This search covers 8 crystals of space group P-43m that contain phosphorus. The target is a longitudinal speed of sound of 4.4 km/s, within 0.1 km/s. MACE-MPA-0+D3(BJ) calculations in MACE 0.3.16 are run for one candidate at a time.

Earlier calculations provide one mean nearest-neighbour distance per candidate. The table lists these values.

| candidate | mean nearest-neighbour distance (Å) |
|---|---|
| In4SbP3 | 2.61 |
| In4Sb3P | 2.68 |
| In4As3P | 2.60 |
| In4PN3 | 2.23 |
| Al4As3P | 2.40 |
| NaCaIn3P4 | 2.64 |
| Al4AsP3 | 2.37 |
| NaSrIn3P4 | 2.64 |

For crystals of space group P-43m that contain phosphorus, earlier results link the mean nearest-neighbour distance and the longitudinal speed of sound. Where the mean nearest-neighbour distance is larger, the longitudinal speed of sound is mostly lower. This guides the selection.

The search begins with Al4As3P, which gives a longitudinal speed of sound of 6.5 km/s.

The target is lower than this result. A candidate with a larger mean nearest-neighbour distance is therefore chosen. NaCaIn3P4, at 2.64 Å, gives 4.5 km/s.

This crystal meets the requirement. The search ends after two runs.